## Which pressure gives AlP (wurtzite) the wanted maximum zone-centre phonon frequency without LO shift

For AlP (wurtzite), we vary the pressure and calculate the maximum zone-centre phonon frequency without LO shift with PBEsol in VASP until it meets 446 cm⁻¹, within 1 cm⁻¹. Our setup supports runs at 0, 1, 2, 3 and 4 GPa only.

We start at 0 GPa and obtain 433 cm⁻¹.
Because the first run already sits at an extreme setting and its value is too low, the search can only move in one direction. The next run takes 1 GPa and yields 439 cm⁻¹.
A straight line through the last two runs reaches the target at about 2.2 GPa. The nearest available setting is 2 GPa, which gives 444 cm⁻¹.
The last step moved in the right direction but not far enough, so the next run goes further, to 3 GPa. It gives 450 cm⁻¹.
The target of 446 cm⁻¹ lies between the results for 2 GPa and 3 GPa, which are neighbouring settings, but neither result falls within the tolerance. The closest is 2 GPa, with 444 cm⁻¹. A straight line between the two results reaches the target at about 2.3 GPa.